Using biaxial strain in the (001) plane to adjust the minimum direct gap of ZrHfO4 (P-4m2)

For ZrHfO4 (P-4m2), the minimum direct gap depends on the biaxial strain in the (001) plane. We look for the setting that gives 4.45 eV, within 0.01 eV, using PBE in CP2K. Not every setting can be computed. The runs are limited to -2.25, -1.5, -0.75 and 0 %.

At 0 %, the starting point, the value comes out as 4.42 eV.

The opening run, at one extreme of the settings, fell short of the target. Because of this, only settings on one side are left. We try -0.75 % next and obtain 4.47 eV. No available setting meets the target. Between the neighbours -0.75 % and 0 % the result crosses 4.45 eV, but both miss it by more than the tolerance. The nearer one is -0.75 %, which gives 4.47 eV. Drawing a straight line between them, we would expect the target at about -0.45 %.